For HfTi3Si2Ge2 (Pm), we look for the strain along [100] under uniaxial stress that gives a mean nearest-neighbour distance of 2.5483 Å (within 0.0020 Å). Calculations with PBE in VASP will tell us. The available settings are -3.6, -2.4, -1.2 and 0 %. No values in between can be computed here.

The first run is at 0 %. It gives 2.5616 Å. Physics tells us that stretching a crystal usually moves its atoms apart. The value is too high, so we step to -1.2 %. The result is 2.5525 Å. The value improved but has not reached the target. We push on to -3.6 %. This gives 2.5325 Å. We have the target trapped between -3.6 % and -1.2 %. The next run goes in the middle ground, at -2.4 %. It returns 2.5420 Å. Neither -2.4 % nor -1.2 % works. They are neighbouring settings, and the target of 2.5483 Å lies between their results, but outside the tolerance of each. The best we can offer is -1.2 %, with 2.5525 Å. A straight line between the two points crosses the target at about -1.7 %.